**Finding the biaxial strain in the (001) plane that gives Ba2SnO4 (I4/mmm) the wanted minimum direct gap**

The goal is a minimum direct gap of 4.790 eV for Ba2SnO4 (I4/mmm), within 0.020 eV. We change the biaxial strain in the (001) plane and calculate the minimum direct gap with HSE06@PBE, using GPAW 26.7.0. Structure relaxation was a separate step. It used another method, PBEsol. Only the settings -1.5, 0, +1.5 and +3 % can be used for the runs.

The search starts at 0 %, with a result of 4.673 eV. This is too low. One run does not show which way to go. So we make a second run at -1.5 %. It gives 4.782 eV. We are close enough to 4.790 eV now, so we stop. In total we made two runs.